Target: a density of 12.26 g/cm³ for Ti3CrN4 (P4/mmm), within 0.30 g/cm³, set by share of Ti replaced by Hf. Runs use r2SCAN in VASP. The accessible settings are limited to 0, 16.7, 50, 83.3 and 100 %.

The search begins at 50 %, giving 9.02 g/cm³.

Too low, with no direction known from one run. A second run at 100 % gives 12.06 g/cm³.

At 100 %, 12.06 g/cm³ meets the target of 12.26 g/cm³, after two runs.